The question was at which thickness of a film with (110) faces the mean nearest-neighbour distance of Ca3BN3 (P4/mmm) reaches 1.8996 Å, within 0.0007 Å. I answered it with SevenNet-l3i5 calculations in SevenNet 0.13.0. The setup allows runs at 5.1, 7.6, 10.1 and 12.6 Å, but not at any other setting.

First I tried 12.6 Å and got 1.9040 Å. After the first result came back too high at an end of the range, the search could only go one way. 7.6 Å was next in line and returned 1.8996 Å. That was close enough, so the search ended after two runs.